The aim is to locate the pressure for which Y2ScInN4 (R3m) has a mean nearest-neighbour distance of 2.308 Å, accurate to 0.003 Å, and MACE calculations at the MACE-MPA-0 level serve this purpose. Calculations are available only at 0, 4, 8 and 16 GPa, so the answer has to be drawn from these settings.

The search begins at 4 GPa, where the result is 2.351 Å. The result so far was too high, and since pressure usually brings the atoms closer together, the next run used 16 GPa, which gave 2.307 Å. As this result falls within the tolerance around the target of 2.308 Å, the search stopped at this point. Exactly 2.308 Å would, by interpolation between the runs, be attained near 15.73 GPa.